**Biaxial strain in the (001) plane and the birefringence of CuBC4N4 (P-43m)**

The task is to find the biaxial strain in the (001) plane at which the birefringence of CuBC4N4 (P-43m) reaches 0.0179, within 0.0030. PBEsol calculations in VASP 6.6.1 provide the answer. The setup permits calculations at -2.4, -1.6, -0.8 and 0 % and at no other settings.

Starting at −1.6 %, the result is 0.0336. Too high. Since one point does not fix the direction, a second run at 0 % follows and yields 0.0000. The straight line through the two latest runs hits the target at about −0.85 %. We take −0.8 %, the nearest setting, and obtain 0.0168. This is close enough to 0.0179 to meet the tolerance, so no further runs follow.